Among 8 crystals of space group F-43m that contain platinum, which one reaches a Fermi velocity of 8.778 ×10⁵ m/s, within 0.070 ×10⁵ m/s? We calculate the Fermi velocity with LDA in SIESTA 5.4.2, candidate by candidate. Previous calculations already give one property for each candidate. That property is the volume per atom. The table shows it.

```
candidate  volume per atom (Å³)
LiCdPtSn                  16.83
Li2InPt                   15.22
LiMgPtSn                  16.25
LiAgPtSn                  16.02
CuAgPtSn                  15.62
LiAlPtSn                  15.81
Li2AlPt                   13.11
Mg2GaPt                   15.66
```

For crystals of space group F-43m that contain platinum, volume per atom and Fermi velocity tend to rise together. A larger volume per atom mostly means a higher Fermi velocity. This trend steers the search.

The search begins with LiAgPtSn, which gives 10.578 ×10⁵ m/s. The last result is too high. So the next candidate has a smaller volume per atom: CuAgPtSn, at 15.62 Å³. It gives 10.274 ×10⁵ m/s. Above the target, so we move to a smaller volume per atom. Li2InPt (15.22 Å³) yields 9.132 ×10⁵ m/s. Too high. The next choice is Li2AlPt, whose volume per atom is smaller, at 13.11 Å³. Its result is 8.776 ×10⁵ m/s. This crystal is the one sought. The search took four runs.